The energy above the bulk across sheets that contain cadmium and a match to the target

Here is how I searched 9 sheets that contain cadmium for an energy above the bulk of 0.39 J/m², to within 0.01 J/m². Each candidate was calculated separately with SevenNet-0+D3(BJ) in SevenNet.

Earlier calculations give the mean nearest-neighbour distance for each candidate, as follows:

```
candidate          form  mean nearest-neighbour distance (Å)
In2Cd2O5   single layer                                2.250
CdI2       single layer                                3.008
CdGeBr6        3 layers                                2.550
CdPSe3     single layer                                2.330
ZnCdP2S6       2 layers                                2.149
Cd2PCl         3 layers                                2.538
CdCl2          4 layers                                2.660
ZnCdBr4        2 layers                                2.671
CdI2O6         2 layers                                1.905
```

From what we already know about sheets that contain cadmium, a lower energy above the bulk usually comes with a larger mean nearest-neighbour distance. That guided the next pick.

The first candidate was CdPSe3. Its energy above the bulk is 0.32 J/m².

As the last result was too low, the search moved to a smaller mean nearest-neighbour distance and took In2Cd2O5 (2.250 Å), giving 0.39 J/m².

So this one fits, and I did not need to look further.